The aim is to find which of 13 crystals of two elements has an elastic constant C11 of 211.1 GPa, to within 9.0 GPa. The elastic constant C11 is calculated for one candidate at a time with SevenNet-l3i5 in SevenNet.

The volume per atom of each candidate, known from earlier calculations, is listed below.

```
candidate,structure,volume per atom (Å³)
CoRh,WC type,12.554
SrS,rock salt,27.856
CrPb2,P6_222,25.963
CoSi2,fluorite,12.880
ThTe,rock salt,31.556
CdSe,wurtzite,29.978
Ba2Si,antifluorite,43.876
Lu2O3,P-4m2,14.719
Au8Sn,I4/mmm,18.779
Hf5Se4,I4/m,21.862
Bi3Sb5,R3m,33.984
Nb2C,CdI2 type,14.310
SnSe,rock salt,27.833
```

Candidates are picked using a trend seen in earlier results for crystals of two elements, where a larger volume per atom mostly goes with a lower elastic constant C11.

The search starts with CrPb2, which gives 56.0 GPa. The result falls short of the target, so a crystal with a smaller volume per atom is needed. CoRh, with 12.554 Å³, gives 269.3 GPa. Drawing a straight line through the two latest results gives a volume per atom of about 16.213 Å³. Lu2O3, with 14.719 Å³, is the nearest of those remaining and gives 211.4 GPa. That matches the target of 211.1 GPa, and the search stops after three runs.